We look for the biaxial strain in the (001) plane that brings the in-plane stress of FeCo2Si (Heusler) to 1.56 GPa, allowing a tolerance of 0.20 GPa. The calculations use PBEsol in VASP. Since calculations could be done at -1, -0.5, +0.5 and +1 % only, the question must be answered among these values.

A first calculation at +0.5 % yields 0.99 GPa.

At present the result is too low. We know that more stretching needs more tensile stress, and this points towards +1 %. That setting gives 2.19 GPa.

No available setting meets the tolerance. The neighbouring settings +0.5 % and +1 % bracket 1.56 GPa, yet both miss it. +0.5 % comes closest, with 0.99 GPa, and linear interpolation puts the target at roughly +0.74 %.